# Finding the thickness of a film with (100) faces that gives ScGaN2 (Pmn2_1) a chosen surface energy

At which thickness of a film with (100) faces does the surface energy of ScGaN2 (Pmn2_1) come to 1.418 J/m², within 0.008 J/m²? This is answered with PBEsol in Quantum ESPRESSO. The calculations cover only the settings 5, 6.7, 8.3 and 10 Å.

The first run, at 5 Å, gives 1.582 J/m². Too high a result at the end of the range leaves only one direction open. The first run gave such a result. The next run therefore uses 6.7 Å. It yields 1.460 J/m². The direction was right, but the step was too small. A run further on, at 10 Å, gives 1.422 J/m². This is within the tolerance. The search ends here.